For Al6CuPt (P4/mmm), the task is to find the pressure at which the mean nearest-neighbour distance comes to 2.710 Å, give or take 0.003 Å. The runs were done with EAM in LAMMPS 22 Jul 2025. Keep in mind that we can only run the calculations at 0, 3, 6 and 12 GPa, so the answer has to be one of those settings.

The first run, at 0 GPa, gives 2.745 Å. The current result is too high, and pressure usually brings the atoms closer together. Putting those two together, the next setting to try was 6 GPa. It gave 2.709 Å. Since this is within the tolerance, the search is finished, with two runs in total.